A target substitution energy: choosing among germanium-doped crystals

To find which of 13 germanium-doped crystals has a substitution energy of 1.03 eV, within 0.09 eV, we run SevenNet-0+D3(BJ) calculations in SevenNet on one candidate at a time. Here is the change in volume per atom of each candidate, as found in earlier calculations.

| candidate | crystal structure | defect | change in volume (%) |
|---|---|---|---|
| Al6Sb2As3P | Cm | Ge-doped, cell of 24 atoms | 0.458 |
| InSe | P6_3/mmc | Ge-doped, cell of 32 atoms | -1.388 |
| In6SbAs5 | P3m1 | Ge-doped, cell of 36 atoms | 0.253 |
| Sn3N4 | P31c | Ge-doped, cell of 28 atoms | -2.339 |
| Al2Ga3As5 | R3m | Ge-doped, cell of 30 atoms | 0.123 |
| Si3N4 | I-43d | Ge-doped, cell of 28 atoms | 1.451 |
| CrSiTe3 | R-3 | Ge-doped, cell of 30 atoms | -0.191 |
| GaSe | R3m | Ge-doped, cell of 28 atoms | -0.534 |
| Li3PS4 | Fmm2 | Ge-doped, −0.75% biaxial strain in the (110) plane, cell of 32 atoms | 1.498 |
| CsAlO2 | Fd-3m | Ge-doped, cell of 32 atoms | 0.410 |
| GaIn2Sb3 | Imm2 | Ge-doped, cell of 30 atoms | 0.413 |
| Ga2SbAs | P3m1 | Ge-doped, cell of 36 atoms | -1.323 |
| Al2GaSb3 | I-4m2 | Ge-doped, cell of 30 atoms | -1.294 |

In earlier results for germanium-doped crystals, the substitution energy mostly rises with the change in volume per atom, so a larger change in volume per atom points to a higher substitution energy. This guides our choice. The calculation for Ge-doped CrSiTe3, the first candidate, gives 0.11 eV. Since the value is too low, the next candidate has a larger change in volume per atom: Ge-doped GaIn2Sb3 with 0.413 %, giving 0.57 eV. A straight line through the last two results puts the target at a change in volume per atom of about 1.017 %. Of the crystals left, Ge-doped Si3N4 (1.451 %) comes nearest, and it gives 2.38 eV. From the last two results, a linear estimate gives a change in volume per atom of about 0.677 %. We take Ge-doped Al6Sb2As3P, the nearest remaining crystal at 0.458 %, and get 1.06 eV. This is the crystal we were looking for.